Screening films with (010) faces for a chosen value of the net spin moment per atom

Using PBEsol in the unnamed plane-wave code, we calculate the net spin moment per atom of 11 films with (010) faces one at a time until one comes to 0.82 μB, within 0.05 μB.

Earlier calculations give the following values of density of states near the Fermi level for the candidates.

| candidate | crystal structure | film | DOS within 0.2 eV of the Fermi level (states/eV per atom) |
|---|---|---|---|
| Y2Mn2AlSb(010) | Amm2 | 5.9 Å | 1.0 |
| Fe2Ni(010) | Immm | 5.1 Å | 1.2 |
| FeCoRu(010) | – | 8 Å, Ru at the surface | 1.3 |
| CuWO4(010) | P2/c | 5.5 Å | 0.2 |
| HfVO4(010) | – | 13 Å, O at the surface | 0.5 |
| Mn2CoNiP2(010) | P2_1/m | 6.8 Å | 0.7 |
| TiVO4(010) | Pc | 13.7 Å | 0.3 |
| Al5FeCu4(010) | C2/m | 8.0 Å | 0.5 |
| CrIn2TeO8(010) | Cmmm | 3.4 Å | 0.3 |
| Ba3IrSeO5(010) | – | 12 Å, Se at the surface | 0.4 |
| Ti2VSi2Ge(010) | – | 9 Å, V at the surface | 0.8 |

For films with (010) faces, previous results suggest that the net spin moment per atom is mostly larger where the density of states near the Fermi level is higher. The choice is guided by this.

1. Our first choice is Ti2VSi2Ge(010). Its net spin moment per atom is 0.23 μB.
2. That is too low, so next we take a crystal with a higher density of states near the Fermi level: Fe2Ni(010), whose density of states near the Fermi level is 1.2 states/eV per atom. It gives 2.09 μB.
3. A straight line through the last two results puts the target at a density of states near the Fermi level of about 0.9 states/eV per atom. Of the candidates left, Y2Mn2AlSb(010) comes nearest (1.0 states/eV per atom), and it gives 0.99 μB.

The search ends without a match. On the results so far and the rule guiding the search, the crystal sought should have a density of states near the Fermi level between 0.8 states/eV per atom and 1.0 states/eV per atom, yet none of the untried candidates falls in that range. The closest result was that of Y2Mn2AlSb(010), at 0.99 μB.